Which biaxial strain in the (010) plane gives HfTi3Si4 (Pmmm) the density we want?

Using PBEsol in VASP 6.6.1, we search for the biaxial strain in the (010) plane at which the density of HfTi3Si4 (Pmmm) equals 6.045 g/cm³ within 0.004 g/cm³. The settings you can choose from are -1, -0.5, 0, +0.5 and +1 %, and nothing in between can be run.

The first run, at 0 %, gives 6.065 g/cm³. At this point the result is too high, and stretching a crystal usually lowers its density. The search therefore continues with +0.5 %, which yields 6.045 g/cm³. This lies within the tolerance of the target, so no further runs are needed.